Which of the crystals that contain platinum has the required density?

Worked exercise: from a list of 14 crystals that contain platinum, identify one with a density of 8.2 g/cm³, give or take 0.4 g/cm³. The calculations use PBEsol in VASP and are done one by one. For every candidate the mean atomic mass is known beforehand, as listed here.

\begin{tabular}{lrr}
\hline
candidate & structure & mean atomic mass (u) \\
\hline
CuPt3 & Cmmm & 162.20 \\
NiPtRuSi6 & Imm2 & 58.15 \\
AuPtGe2 & Pnnm & 134.33 \\
CoPt3Si8 & Pmmm & 72.40 \\
CoPtSi2 & Pmn2\_1 & 77.55 \\
Fe3Pt & Cu3Au type & 90.65 \\
MnCr2Ni2Pt3 & Cmmm & 107.69 \\
LuPtBi & half-Heusler & 193.01 \\
Y5Pt2Bi & I4/mcm & 130.46 \\
CaHfPt10 & P6/mmm & 180.78 \\
YPtBi & P4\_2/mmc & 164.32 \\
NaLaPt10 & P6/mmm & 176.06 \\
LiPt7 & Fm-3m & 171.56 \\
MnPt & CsCl type & 125.01 \\
\hline
\end{tabular}

We are guided by earlier results for crystals that contain platinum: within this group, a higher mean atomic mass mostly goes with a higher density.

For the first candidate, CoPtSi2, we obtain a density of 9.8 g/cm³. To bring the value down, we move to NiPtRuSi6, whose mean atomic mass of 58.15 u is lower. Its result is 6.7 g/cm³. A linear estimate from the last two results points to a mean atomic mass of roughly 67.54 u. Among those not yet tried, CoPt3Si8 lies nearest with 72.40 u, and we obtain 8.0 g/cm³. That matches the target of 8.2 g/cm³, so this crystal is the one sought.